At which biaxial strain in the (001) plane does the density of ZrS2 (P2_1/c) reach 4.427 g/cm³, within 0.010 g/cm³? PBEsol calculations in VASP answer this. The available settings are -2.4, -1.2, 0, +1.2 and +2.4 %, and no others.

We start at 0 % and obtain 4.327 g/cm³. The current result is too low. Because stretching a crystal usually lowers its density, the step goes to -2.4 %. It gives 4.433 g/cm³. That meets the target 4.427 g/cm³ within the tolerance. Search complete after two runs.